This part of the work searches over biaxial strain in the (001) plane for ReMo3S8 (Imm2) until its volume per atom matches 16.43 Å³ to within 0.04 Å³, using LDA calculations in SIESTA. Runs are only possible at -1, 0, +1 and +2 %.

We started at 0 % and got 16.72 Å³. Our current value is too high, and stretching a crystal usually gives it more volume. That tells us which side to search, so the next setting was -1 %, giving 16.44 Å³. We are now within the tolerance of the target, so no further runs are needed. In total the search took two runs.